The aim is to find the pressure at which LaGa2BiO6 (P4/mmm) has a volume per atom of 11.711 Å³, to within 0.040 Å³. Calculations use PET-OMat-S in UPET 0.3.1. The available settings are 0, 3, 6, 9 and 12 GPa. No other settings can be run.

First run: 0 GPa, giving 11.940 Å³.

The value so far is too high. Since pressure lowers the volume per atom, the next setting is 3 GPa. It gives 11.739 Å³. The result meets the target of 11.711 Å³ within the tolerance. The search ends after two runs.